At which pressure does the lattice parameter c of ScGaN2 (P4/mmm) come to 4.3937 Å? The answer is found by calculations with r2SCAN in GPAW. A deviation of up to 0.0040 Å is accepted. The available settings are limited to 0, 3, 6 and 12 GPa.

The search starts at 12 GPa. The result is 4.3237 Å. The value so far is too low. Since pressure usually shortens the lattice parameters, the next setting is taken from the side this points to. That setting is 6 GPa. It gives 4.3579 Å. Fitting a straight line to the last two runs gives an estimate of -0.3 GPa. The run is made at 0 GPa, the nearest available setting. The result is 4.3962 Å. The run at 0 GPa gives 4.3962 Å. This meets the target of 4.3937 Å. The search took three runs.